We want to find, among 13 crystals that contain cadmium, one whose effective hole mass is 1.694 mₑ to within 0.040 mₑ. Each candidate is calculated in turn with rev-vdW-DF2 in Quantum ESPRESSO 7.5.

We start from the band gap of each candidate, which earlier calculations provide, as shown in the following table.

| candidate | structure | band gap (eV) |
|---|---|---|
| Cd3SnBr8 | P-6m2 | 1.403 |
| CdSnS2 | R3m | 0.812 |
| CdSnI2Br2 | C2/m | 1.642 |
| CdPbCl4 | P2/m | 3.236 |
| CdMoTeO6 | P-42_1m | 2.975 |
| CdSnCl4 | C2/m | 2.804 |
| CdPb2Br6 | P3m1 | 2.202 |
| CdPbSe2 | P3m1 | 0.862 |
| MgCdSn2O4 | Pm | 0.649 |
| Cd3Bi2S2Cl8 | C2/m | 2.647 |
| CdPSe3 | R-3 | 1.049 |
| Mg2CdSnO4 | Pm | 0.558 |
| HfCdCl6 | R-3m | 3.723 |

For crystals that contain cadmium, earlier results suggest that the band gap and the effective hole mass mostly rise together, so those with a larger band gap tend to have a larger effective hole mass. This guides the choice.

For CdPb2Br6, the first candidate, the calculation yields 1.048 mₑ.

Because the result is too low, we choose CdMoTeO6 next, whose band gap of 2.975 eV is larger. Its value is 1.801 mₑ.

Fitting a straight line through the two most recent results gives a band gap of about 2.865 eV, and the nearest remaining candidate, CdSnCl4 at 2.804 eV, yields 1.669 mₑ.

This is the crystal we were looking for, so the search ends here, after three runs.